Our target is a mean nearest-neighbour distance of 2.464 Å for MoSi (P2_13), within 0.002 Å, and the setting to vary is the biaxial strain in the (110) plane. Each run is a PBE calculation in VASP 6.6.1. Only certain settings are open to the calculations here, namely -1.2, 0, +1.2 and +2.4 %.

A first calculation at 0 % comes out at 2.443 Å.

Because stretching a crystal usually moves its atoms apart, a value that is too low points towards +2.4 %. Running that setting yields 2.465 Å.

The result is within the tolerance, so the search finishes after two runs.

If we interpolate between the runs, the setting for exactly 2.464 Å is about +2.29 %.